Among 11 crystals of three elements, we look for one with a formation energy of -2.44 eV/atom within 0.10 eV/atom, calculating the formation energy with vdW-DF-cx in SIESTA for one candidate at a time.

Each candidate comes with a known mean atomic mass, collected in the table below.

| candidate | structure | mean atomic mass (u) |
|---|---|---|
| MgSnO2 | P2_1/m | 43.8 |
| Sc5In2N7 | C2/m | 39.5 |
| Na2MgCd | P6_3/mmc | 45.7 |
| ZrTaSi2 | Pmn2_1 | 82.1 |
| K3LaCl6 | Fm-3m | 46.9 |
| TaSbO5 | Pmma | 54.7 |
| ScInO3 | C2/m | 41.6 |
| Cu3AsS3 | R3c | 51.7 |
| TiWO5 | I4mm | 44.5 |
| TlAg2Se2 | I4/mmm | 115.6 |
| AgBiTe2 | R-3m | 143.0 |

For crystals of three elements, earlier results link a higher mean atomic mass to a mostly higher formation energy, and the search relies on this link.

We begin with Na2MgCd, which gives 0.02 eV/atom.

To bring the result down, we take a crystal with a lower mean atomic mass, namely ScInO3 at 41.6 u. Its result is -2.67 eV/atom.

We continue with TiWO5, whose mean atomic mass is higher at 44.5 u, because the last result is too low. This yields -2.48 eV/atom.

With this value within the tolerance, the search has found its crystal after three runs.